What we set out to find was the biaxial strain in the (0001) plane that brought the volume per atom of GeSnTe2 (R-3m) to 29.46 Å³ within 0.04 Å³, using r2SCAN calculations in GPAW 26.7.0. Only the settings -0.8, 0, +0.8 and +1.6 % are admissible for the calculations.

Our first try was at 0 %, which came out at 29.20 Å³.

At this point the value was too low. We knew that stretching a crystal usually gives it more volume, so we moved to +0.8 %, which gave 29.47 Å³. That was within the tolerance, so we stopped there.